For Ge2SeS (Pmc2_1), the biaxial strain in the (001) plane is sought that gives a volume per atom of 22.1 Å³ to within 0.1 Å³. Each setting is evaluated with rev-vdW-DF2 in VASP. Runs can be carried out at -1.5, 0, +1.5 and +3 %, and at no other settings.

Starting at -1.5 %, the calculation returns 21.6 Å³.

It is known that stretching a crystal usually gives it more volume. With the current value too low, the search therefore continues at 0 %, where the result is 22.2 Å³.

The result is close enough to the target value of 22.1 Å³, so the search ends after two runs.